# The minimum direct gap of VCoSi (half-Heusler) as a function of biaxial strain in the (001) plane: locating the target

The question for VCoSi (half-Heusler) is at which biaxial strain in the (001) plane its minimum direct gap reaches 0.90 eV, within 0.02 eV. We are answering it with PBEsol calculations in Elk 10.4.9. All geometries come from an earlier relaxation with r2SCAN. We can carry out the calculations at 0, +1, +2 and +3 %, and at no other settings.

Starting from 0 %, we get 1.02 eV. A value that is too high from the very end of the range narrows things down to one side. Our next run therefore used +2 %, and it returned 0.85 eV. Drawing a straight line through the last two results puts the target near +1.4 %. We ran the closest available setting, +1 %, and got 0.94 eV. We have run out of settings to try. +1 % and +2 % sit next to each other and their results straddle 0.90 eV, but neither is close enough. The better of the two is +1 %, giving 0.94 eV. A linear estimate places the target near +1.4 %.

Below is the complete list of runs, kept in the order they were made.

| strain (%) | minimum direct gap (eV) |
|---|---|
| 0 | 1.02 |
| 2 | 0.85 |
| 1 | 0.94 |